**Si7Ge (Amm2): density against pressure**

This section determines, by Tersoff calculations in LAMMPS, the pressure that brings the density of Si7Ge (Amm2) to 2.834 g/cm³ within 0.008 g/cm³. Runs can be performed at 0, 1.5, 3, 4.5 and 6 GPa, and at no other setting.

The search begins at 4.5 GPa, where the value obtained is 2.870 g/cm³.

Present result: too high. Relevant relation: pressure raises the density. Next setting: 1.5 GPa. Result at 1.5 GPa: 2.791 g/cm³.

From the last two runs a linear estimate gives about 3.1 GPa, so the next run is at 3 GPa, the nearest setting to it. It returns 2.831 g/cm³.

The result lies within the tolerance, so the search ends here.